Candidates among sheets that contain sulfur for a specified ionisation energy

I search 14 sheets that contain sulfur for an ionisation energy of 6.00 eV ± 0.06 eV, calculating one candidate after another with HSE06@PBE in GPAW. Structures had been relaxed with PBE+D3(BJ) prior to these runs.

For each candidate, the band gap is already known from earlier calculations:

| candidate | form | band gap (eV) |
|---|---|---|
| ZrHf2Se4S2 | single layer | 1.429 |
| ZrHfSeS3 | 2 layers | 1.629 |
| Bi4Se3S3 | 2 layers | 0.966 |
| Li3AlGa2S6 | 2 layers | 3.308 |
| HgSO4 | 2 layers | 3.675 |
| WMo2Se2S4 | single layer | 2.294 |
| Hf3SeS5 | single layer | 1.835 |
| GaIn2Se2S | single layer | 2.324 |
| Re3S4Cl | single layer | 2.209 |
| BiSbS2I2 | single layer | 2.440 |
| HfS3 | single layer | 2.033 |
| InS | turned 180°, S over a hollow | 2.045 |
| PtS2 | parallel, S over Pt | 1.979 |
| Hf4PtSe2S8 | single layer | 1.607 |

Earlier results for sheets that contain sulfur show that those with a larger band gap mostly have a higher ionisation energy. I use this to guide the choice. I start with Hf3SeS5, which gives 6.57 eV. That is too high, so I turn to a crystal with a smaller band gap: ZrHf2Se4S2, at 1.429 eV. It gives 6.08 eV. The result is above the target. Next is Bi4Se3S3, whose band gap is smaller at 0.966 eV. It gives 5.96 eV. This crystal meets the target, which ends the search after three runs.